This section looks for the pressure that brings the lattice parameter a of In2Cu2TeS3 (C2) to 12.55 Å within 0.01 Å. Each run is an r2SCAN calculation in VASP 6.6.1. Runs can only be done at the following settings: 0, 1, 2, 3 and 4 GPa.

At 3 GPa, our first calculation gives 12.60 Å. A value that is too high has to be corrected, and because pressure usually shortens the lattice parameters, the correction means going to 4 GPa. That run gives 12.55 Å. This value is close enough to the target, and we stop after two runs.